Finding the biaxial strain in the (11-20) plane that gives GaAs (wurtzite) a chosen volume per atom

Here we look for the biaxial strain in the (11-20) plane at which the volume per atom of GaAs (wurtzite) equals 22.141 Å³, within 0.100 Å³, based on PBEsol calculations in VASP 6.6.1. Runs are available only at the following settings: -3, -1.5, 0, +1.5 and +3 %.

At +3 %, the starting point, the result is 23.707 Å³. Going to +1.5 % is the natural next step, because the value is too high and stretching a crystal usually gives it more volume. The run at +1.5 % gives 23.170 Å³.

A linear estimate based on the last two runs suggests -1.4 %. Since -1.5 % is the nearest setting available, that is where the next run goes. It gives 22.192 Å³. That is within the tolerance, so the search ends here.